We searched 13 crystals that contain palladium for one with a density of 12.569 g/cm³, within 0.200 g/cm³. Each candidate was calculated in turn with r2SCAN in VASP. For each candidate, the table gives the known mean atomic mass.

```
candidate         structure  mean atomic mass (u)
ScTaGa2Pd2           Pmc2_1                    96
CoPdRuSi6              Imm2                    48
CoNi4Pd2Pt             P4mm                    88
PdGe              NiAs type                    90
PdPtGe2              Pmc2_1                   112
Ti4PdPt3SiSn3           R3m                   106
SrPd2GeAs              I4mm                    90
ZrPdSn         half-Heusler                   105
Sc2InPd               F-43m                    78
Co2PdRu2Si10            R3m                    47
YbPd4Pt                Cmmm                   132
AgAuPd4Sn4               Pm                   121
AlPd                   Pnma                    67
```

We guided the choice by a trend seen in earlier results for crystals that contain palladium. Those with a higher mean atomic mass mostly show a higher density.

PdGe was calculated first. It gives 8.818 g/cm³. The value is too low. The next candidate, YbPd4Pt, has a higher mean atomic mass of 132 u and gives 12.439 g/cm³. It is therefore the crystal we were looking for. The search took two runs.